# Selection of a crystal with a target defect formation energy from caesium vacancies

Among 9 caesium vacancies, a crystal is sought whose defect formation energy equals 4.0 eV to within 0.2 eV. Candidates are calculated one after the other with PBE in Quantum ESPRESSO 7.5. The outward shift of the neighbours of each candidate is known from earlier calculations and is listed below.

```
candidate   crystal structure                                                                 defect  mean outward shift of neighbours (Å)
Cs2SrV4O12             P4/mmm                                           Cs vacancy, cell of 37 atoms                                 0.045
Cs2LiInBr6              Fm-3m                                           Cs vacancy, cell of 29 atoms                                 0.043
CsBr                   I4/mmm  Cs vacancy, −1.5% biaxial strain in the (001) plane, cell of 31 atoms                                 0.147
CsClO4                  F-43m                                           Cs vacancy, cell of 23 atoms                                 0.010
Cs2AgSbCl6              Fm-3m                                           Cs vacancy, cell of 29 atoms                                 0.054
Cs3Sb2Br9               P-3m1                             Cs vacancy (site 2 of 2), cell of 27 atoms                                -0.002
Cs2NbF6                 P-3m1                                           Cs vacancy, cell of 26 atoms                                 0.075
CsCdF3       cubic perovskite                                           Cs vacancy, cell of 39 atoms                                 0.105
CsH                 CsCl type                                           Cs vacancy, cell of 31 atoms                                 0.142
```

Earlier results for caesium vacancies show that those with a larger outward shift of the neighbours mostly have a lower defect formation energy. This guides the choice of candidates.

1. The first crystal calculated is the Cs vacancy in Cs2LiInBr6, with the result 4.9 eV.
2. This is too high, so a crystal with a larger outward shift of the neighbours is taken next: the Cs vacancy in Cs2NbF6, whose outward shift of the neighbours is 0.075 Å. It gives 1.1 eV.
3. A straight line through the last two results puts the target at an outward shift of the neighbours of about 0.051 Å. Of the remaining candidates, the Cs vacancy in Cs2AgSbCl6 comes nearest (0.054 Å), and it gives 4.0 eV.

Having reached the target after three runs, the search ends with this crystal.